Which of 8 crystals of space group Pm has a mean nearest-neighbour distance of 1.93 Å, within 0.02 Å? The mean nearest-neighbour distance is calculated for one candidate at a time, with PBEsol in VASP.

The mean atomic mass is already known for each candidate and is listed below.

```
candidate    mean atomic mass (u)
MgZn3Te4                    91.36
Al2Ga2Sb3As                 79.20
Cu3AgSb4S8                  65.13
PdPtSi2                     89.42
HfTiWMoO8                   52.84
TaNbSe5                     95.53
Fe2Ni4PdPt                  81.00
Mg3Co5O8                    30.97
```

Among crystals of space group Pm, a higher mean atomic mass has mostly been found together with a larger mean nearest-neighbour distance in earlier results. The search makes use of this. We begin with TaNbSe5, which gives 2.49 Å. The value is above the target, which points to a lower mean atomic mass. Accordingly, HfTiWMoO8 (mean atomic mass 52.84 u) is calculated and gives 1.98 Å. The result exceeds the target. The next candidate therefore has a lower mean atomic mass: Mg3Co5O8 (30.97 u), which gives 1.92 Å. With this value the target of 1.93 Å is met within the tolerance, and this crystal is taken as the one sought.